### Searching among crystals that contain chlorine for a given formation energy

Using PBE in VASP 6.6.1, we calculate the formation energy of one candidate after another from 11 crystals that contain chlorine until one comes within 0.0700 eV/atom of -1.9873 eV/atom. The table below lists the mean nearest-neighbour distance of each candidate, taken from earlier calculations.

| candidate | structure | mean nearest-neighbour distance (Å) |
|---|---|---|
| MgNiPCl | I-4m2 | 2.427 |
| Cs2GaAgCl6 | P-3m1 | 2.707 |
| Cu2AgTeS3Cl | Cm | 2.359 |
| Mg2AsCl | R3m | 2.550 |
| Cs3BrCl2 | Immm | 3.545 |
| CsGeCl3 | cubic perovskite | 2.891 |
| K2NaCl3 | P-3m1 | 3.044 |
| Al2PCl | R-3m | 2.622 |
| KCl | rock salt | 3.191 |
| Na3VSb2Cl2 | Fmm2 | 2.603 |
| Cs4NbBiCl12 | P-3m1 | 2.762 |

Within crystals that contain chlorine, earlier calculations suggest that a larger mean nearest-neighbour distance usually comes with a lower formation energy. That tendency guides which candidate is tried next.

We start with K2NaCl3. Its formation energy is -1.9156 eV/atom. Since the value exceeds the target, the next candidate should have a larger mean nearest-neighbour distance. This is KCl, at 3.191 Å, which yields -1.9816 eV/atom. The result fits the target, so this is the crystal in question. In all, two runs were made.